Calculations with LDA in FLEUR MaX-R8.1 are used to establish the biaxial strain in the (110) plane that gives SrF2 (fluorite) a minimum direct gap of 6.64 eV, to within 0.01 eV. The crystal structures were relaxed beforehand with PBEsol. Runs are limited to the following settings: -1.2, 0, +1.2 and +2.4 %.

The initial run is carried out at 0 % and gives 6.74 eV.

This is too high. Since one run does not show which direction to take, a second run is made at +2.4 %, giving 6.54 eV.

The last two runs, joined by a straight line, put the target at roughly +1.2 %. The run is made at +1.2 %, the nearest available setting, and gives 6.64 eV.

The target of 6.64 eV is thus reached within the tolerance, and the search ends here.